Searching crystals of space group P6/mmm for a target volume per atom

The aim is to identify one of 9 crystals of space group P6/mmm with a volume per atom of 31.218 Å³, accurate to 0.900 Å³, and PBE calculations in the unnamed plane-wave code are carried out candidate by candidate.

The table below gives the mean atomic mass of each candidate, which is known beforehand.

```
candidate  mean atomic mass (u)
Y3Mg2I2                   81.30
NaC3                      14.76
MgSi2N                    23.62
SrAl3O2                   33.43
TiWSi3                    63.19
TiPb2                    154.09
Ag3SnSe                  104.26
GdY2O2                    73.41
InSb5                    120.60
```

Among crystals of space group P6/mmm, earlier results indicate that a higher mean atomic mass mostly goes together with a larger volume per atom, which served as a guide in selecting the next candidate. Calculated first, Y3Mg2I2 has a volume per atom of 39.182 Å³. The value lies above the target, which points to a candidate whose mean atomic mass is lower. For TiWSi3, with 63.19 u, the result is 20.462 Å³. A straight line through the last two results puts the target at a mean atomic mass of about 73.60 u. Of the remaining candidates, GdY2O2 comes nearest with 73.41 u, and it gives 31.125 Å³. As this result meets the target within the tolerance, this crystal is the one being looked for, and the search was complete after three runs.